### Mean nearest-neighbour distance of crystals that contain carbon: screening for a target value

Target: mean nearest-neighbour distance of 2.764 Å, within 0.040 Å, among 13 crystals that contain carbon. Method PBE+D3, program CP2K, one candidate per run. The candidates are listed with their known mean atomic masses:

```
candidate             mean atomic mass (u)
CuCNO (R3m)                          26.39
Ge2CO2 (I-4m2)                       37.85
SnGeSiC (Pmm2)                       57.86
Si3Ge8C (Pm)                         56.44
Si2Ge3C (Imm2)                       47.68
SiSn3C4 (P-43m)                      54.03
Sn6C5 (C2/m)                         70.21
ZnAlC (half-Heusler)                 34.79
Si2GeC (R3m)                         35.20
SiPbC2 (P6_3mc)                      64.83
MgCdC2O6 (R-3)                       25.67
Si7SnC8 (P3m1)                       25.71
La6ZnSiC2 (P4/mmm)                   95.09
```

Earlier results for crystals that contain carbon show that those with a higher mean atomic mass mostly have a larger mean nearest-neighbour distance. This trend, which holds for crystals that contain carbon, was used to guide the choice. Si2GeC is calculated first: 2.048 Å. To raise the value, Sn6C5 is calculated (mean atomic mass 70.21 u, higher): 2.383 Å. Since the result is too low, La6ZnSiC2 follows, its mean atomic mass being higher at 95.09 u. It gives 2.777 Å. This crystal is the one sought, and the search ends here.